We search 13 crystals that contain arsenic for a mean nearest-neighbour distance of 2.2928 Å, within 0.0400 Å, calculating one candidate after another with PBEsol in VASP. We already have the mean atomic mass of each candidate, shown below.

| candidate | mean atomic mass (u) |
|---|---|
| Nb3AsP2 (Cc) | 69.26 |
| GeAs2CO (Cc) | 50.10 |
| In8Sb4AsP3 (P3m1) | 98.34 |
| Na4Mn4As3P (P4mm) | 47.29 |
| BaMoAsPO8 (Cm) | 38.93 |
| AlGa2As2N (Imm2) | 55.05 |
| MgHgAsBr (R3m) | 94.93 |
| LaAlAsP (Pmm2) | 67.95 |
| Ni6AsP2 (P-6) | 54.34 |
| MnAsO3 (R3m) | 35.57 |
| Al3GaSb3As (Cm) | 73.86 |
| MgCdGe2As4 (I-4) | 72.71 |
| GaInBiAs (Pmm2) | 117.11 |

In earlier results for crystals that contain arsenic, the mean nearest-neighbour distance was mostly larger where the mean atomic mass was higher. This tells us which candidate to try next. We start with MnAsO3: 1.8736 Å. Too low, which points to a higher mean atomic mass. LaAlAsP, at 67.95 u, gives 2.6071 Å. Drawing a line through the last two points, the target sits near a mean atomic mass of 54.08 u. Ni6AsP2 comes closest with 54.34 u and gives 2.2711 Å. That matches the target 2.2928 Å within the tolerance, so this is the crystal we wanted.